Hunting for a particular ionisation energy among films that contain tellurium

Calculations with PBE in SIESTA, made one candidate at a time, are used to find which of 8 films that contain tellurium reaches an ionisation energy of 5.29 eV, within 0.03 eV. The crystal structures had already been relaxed with LDA before these calculations were made. Previous calculations supply the band gap of all the candidates, gathered in the table below.

| candidate | crystal structure | film | band gap (eV) |
|---|---|---|---|
| Ge2SnTe2Se(11-20) | P3m1 | 6.2 Å | 0.4 |
| ZnTe(110) | zinc blende | 8.5 Å | 2.4 |
| Zn2CdHg2Te5(010) | Cm | 6.6 Å | 1.7 |
| ZnHgTeSe(11-20) | R3m | 4.2 Å | 2.3 |
| Pt2TeSeS2(010) | Cm | 3.8 Å | 0.5 |
| Sb4Te5Se(110) | C2/m | 7.1 Å | 0.5 |
| MgCdTe2(11-20) | P3m1 | 6.8 Å | 2.5 |
| Ga2GeTe(11-20) | R3m | 4.2 Å | 1.2 |

The choice is guided by what earlier results show for films that contain tellurium: those with a larger band gap mostly also have a higher ionisation energy.

First up is Ge2SnTe2Se(11-20): its ionisation energy comes out at 4.46 eV.

The last result is too low. Going to a larger band gap means MgCdTe2(11-20), with 2.5 eV, and its result is 5.56 eV.

That is too high, so the next candidate should have a smaller band gap: Zn2CdHg2Te5(010), with 1.7 eV. It gives 4.94 eV.

Joining the last two results with a straight line gives a band gap of about 2.2 eV for the target, and among the remaining crystals ZnHgTeSe(11-20) (2.3 eV) lies nearest. Its result is 5.30 eV.

This is the crystal being sought, so the search ends here.